The aim is to find the pressure that gives BaMgSe2 (R-3m) a mean nearest-neighbour distance of 2.8609 Å, to within 0.0050 Å. We run calculations with PBE in VASP 6.6.1 to find it. Only the following settings are possible for the runs: 0, 2, 4 and 6 GPa.

The first result, at 0 GPa, is 2.9683 Å.

The result was too high, so the setting had to change. From physics, pressure usually brings the atoms closer together. This points to 2 GPa, which gave 2.9265 Å.

From the last two runs, a straight line puts the target near 5.1 GPa. We use 6 GPa, which is nearest. This gives 2.8605 Å.

That is close enough to the target of 2.8609 Å. The search stops here.

Table of all runs, in the order they were carried out:

| pressure (GPa) | mean nearest-neighbour distance (Å) |
|---|---|
| 0 | 2.9683 |
| 2 | 2.9265 |
| 6 | 2.8605 |